The aim is to find the biaxial strain in the (0001) plane at which the minimum direct gap of Ga2O3 (R-3c) comes to 3.11 eV, within 0.05 eV. Calculations with PBEsol in ABINIT are used for this. Runs can be carried out at the following settings only: -3, -1.5, 0, +1.5 and +3 %.

Starting at 0 %, the result is 2.96 eV. The value is too low, but a single run does not indicate the direction. A second run at +1.5 % gives 2.66 eV.

Going the other way, to -3 %, gives 3.26 eV. The last two runs, joined by a straight line, point to about -1.9 %. At -1.5 %, the nearest setting available, the result is 3.14 eV. The result lies within the tolerance of the target value, so the search is complete after four runs.